## Adjusting the biaxial strain in its plane to reach a target film height in WTeSe (single layer)

At which biaxial strain in its plane does the film height of WTeSe (single layer) reach 3.44 Å, within 0.01 Å? To answer this I ran calculations with PBE in the unnamed plane-wave code. Please keep in mind that the runs are restricted to -2, -1, 0, +1 and +2 %.

The calculation at -1 %, the first of the series, gave 3.52 Å. This value is too high. As one run does not show which way to go, I tried -2 % next, which gave 3.55 Å. On a straight line through the two latest runs, the target falls at about +1.7 %. The run at +2 %, the closest available, gave 3.44 Å. As this is within the tolerance, no further runs were needed. The search took three runs in total.